For Nb5P6 (P6_3/mcm), I searched for the biaxial strain in the (0001) plane that gives a strain normal to the plane of -0.84 % within 0.20 %, using calculations with PET-MAD-S 1.6 in UPET 0.3.1. Only -1.5, -0.75, +0.75 and +1.5 % could be used as settings in my runs.

For a starting point I chose -0.75 %. This gave 0.82 %. Because a crystal that is stretched in a plane usually gets thinner across it, and my value was too high, I tried +1.5 % next and obtained -1.45 %. A straight line through the last two runs reaches the target at about +0.90 %. The nearest setting I could use was +0.75 %, and it gave -0.71 %. That is close enough to the target of -0.84 %, and the search ended after three runs.